At which pressure does the minimum direct gap of MgZn3Se2S2 (P3m1) come to 3.63 eV, within 0.02 eV? Calculations with GLLB-SC in GPAW 26.7.0 are used to answer this. Relaxation of the crystal structures had been done beforehand with PBEsol. The available settings were limited to 0, 2, 4 and 8 GPa.

A first run is made at 0 GPa and gives 3.14 eV. A value below the target came from the very first run, which used an extreme setting. Only the settings on the opposite side are left, and 2 GPa is tried next, giving 3.28 eV. According to a straight line through the two latest runs, the target should be met near 7.0 GPa. The nearest setting, 8 GPa, gives 3.62 eV. That result lies close enough to 3.63 eV, so no further run is needed.